The task is to pick, from 14 crystals of the CdI2 type, the one whose lattice parameter a is 2.97 Å within 0.06 Å. We work through the candidates one by one, using r2SCAN in GPAW.

Each candidate's mean atomic mass is known in advance and appears in the table.

| candidate | mean atomic mass (u) |
|---|---|
| SrGe2 | 77.63 |
| AgAu2 | 167.27 |
| Ga2Cu | 67.66 |
| PdTe2 | 120.54 |
| BaPb2 | 183.91 |
| Ga2Pb | 115.55 |
| W2C | 126.56 |
| Al2Cu | 39.17 |
| V2C | 37.96 |
| Fe2Ni | 56.79 |
| Mg2Pb | 85.27 |
| Al2In | 56.26 |
| GaSi2 | 41.96 |
| Al2Ni | 37.55 |

A useful pattern from earlier results: among crystals of the CdI2 type, a higher mean atomic mass mostly comes with a larger lattice parameter a. We will use this as a guide.

To begin, we take Fe2Ni, which gives 2.55 Å. Too low. The next candidate should have a higher mean atomic mass, so we take Mg2Pb, at 85.27 u, and get 3.42 Å. From a linear estimate through the last two points, the target lay near a mean atomic mass of 70.54 u. The nearest candidate left was Ga2Cu, with 67.66 u. Its result was 2.94 Å. This is within the tolerance of the target, so this crystal is the one we were looking for.